**Searching crystals that contain bismuth for a target volume per atom**

This search goes through 11 crystals that contain bismuth looking for a volume per atom of 31.02 Å³, within 0.50 Å³. We run optB88-vdW in CP2K on one candidate at a time.

The table gives the known mean atomic mass of each candidate.

```
candidate   structure  mean atomic mass (u)
CuBiSeCl2        Cmcm                  84.5
LiIn2BiSeS       Imm2                  92.8
AlGaBi2         P-4m2                 128.7
BaAgBi       P6_3/mmc                 151.4
GeBi2Te4          R3m                 143.0
B6Bi             R-3m                  39.1
Ga2BiSb         P-4m2                 117.5
CuBiSCl2         Cmcm                  75.1
LiIn2BiS2       I-4m2                  84.9
LiIn2BiSe2      I-4m2                 100.6
Ge2BiSbS5         R3m                  70.7
```

Earlier results for crystals that contain bismuth show that those with a higher mean atomic mass mostly have a larger volume per atom. We use this to guide the choice.

1. We began with CuBiSCl2, whose volume per atom comes out at 22.46 Å³.
2. Since we fell short, the next candidate is Ga2BiSb, whose mean atomic mass is higher at 117.5 u. It comes out at 32.19 Å³.
3. A straight line through the last two results puts the target at a mean atomic mass of about 112.4 u. Of the candidates left, LiIn2BiSe2 comes closest, with 100.6 u, and it gives 31.08 Å³.

So this is the crystal we were looking for, and the search ends after three runs.